Calculations with HSE06 in the unnamed plane-wave code are used to find a suitable biaxial strain in the (001) plane for GaCuSiO4 (Cc). The target is a minimum direct gap of 2.267 eV. The tolerance is 0.007 eV. Structure relaxation was done in a separate step with r2SCAN. Runs are possible only at the following settings: -1, -0.5, 0, +0.5 and +1 %.

Run one uses 0 %. It yields 2.307 eV. The first value exceeds the target. To find the direction, a second run is made at -1 %. Its result is 2.222 eV.

The linear estimate through the two latest points is -0.47 %. Rounded to an available setting, this is -0.5 %. The calculation there gives 2.265 eV. The result is close enough to the target. The search finishes after three runs.